At what number of layers is the band gap of WSeS (P6_3mc) equal to 1.1 eV, within 0.1 eV? We answer with r2SCAN runs in GPAW. The geometries come from an earlier relaxation with another method, r2SCAN+D3(BJ). Only the settings 1, 2, 3 and 4 layers can be used for runs.

A first run at 1 layer yields 1.8 eV. An end setting was used first and its value is too high. Only one side is left to search, and 2 layers comes next, with 1.1 eV. This lies within the tolerance, so the search ends after two runs.